We want the biaxial strain in the (0001) plane at which HfTi2Mo3N6 (P3m1) has a strain normal to the plane of 0.98 %, to within 0.10 %. To find it we run r2SCAN in VASP 6.6.1 at several settings. The setup allows runs at -1.6, -0.8, +0.8 and +1.6 % and at nothing in between.

Starting point: +1.6 %, which gives −1.02 %. Our last value was too low, and since a crystal that is stretched in a plane usually gets thinner across it, we know where to look next. The run at +0.8 % gives −0.49 %.

A linear estimate from the last two runs points to about −1.42 %. We run at the closest available setting, −1.6 %, and get 0.96 %. That is within the tolerance, so the search ends here.